## Selecting, from crystals of space group Immm, a crystal of given maximum zone-centre phonon frequency without LO shift

Calculations with EAM in LAMMPS are used to find, among 12 crystals of space group Immm, a crystal with a maximum zone-centre phonon frequency without LO shift of 167.07 cm⁻¹, within 6.00 cm⁻¹. The candidates are treated one at a time. For all candidates, the mean atomic mass is known in advance and is given below.

| candidate | mean atomic mass (u) |
|---|---|
| AlMo3 | 79 |
| AgAu2 | 167 |
| ReW3 | 184 |
| Fe3Co | 57 |
| CoMo3 | 87 |
| Co2NiCu2 | 61 |
| TiMo3 | 84 |
| Ni5Pd2 | 72 |
| NiAg2 | 91 |
| Fe2NiCu2 | 59 |
| Ni2Pd | 75 |
| Ni2Au | 105 |

Among crystals of space group Immm, a higher mean atomic mass has generally been found to accompany a lower maximum zone-centre phonon frequency without LO shift in earlier results. The selection of candidates is guided accordingly.

The search begins with CoMo3, for which the calculation gives 268.95 cm⁻¹.

To lower the result, a candidate with a higher mean atomic mass is selected, namely AgAu2 (167 u). It yields 145.51 cm⁻¹.

This value is too low, so a crystal with a lower mean atomic mass is considered next: Ni2Au, whose mean atomic mass is 105 u. It gives 226.02 cm⁻¹.

None of the untried candidates has a mean atomic mass between 105 u and 167 u, which is the range that the results and the guiding rule indicate for the wanted crystal. The search is therefore closed without a result. The nearest value obtained was 145.51 cm⁻¹, for AgAu2.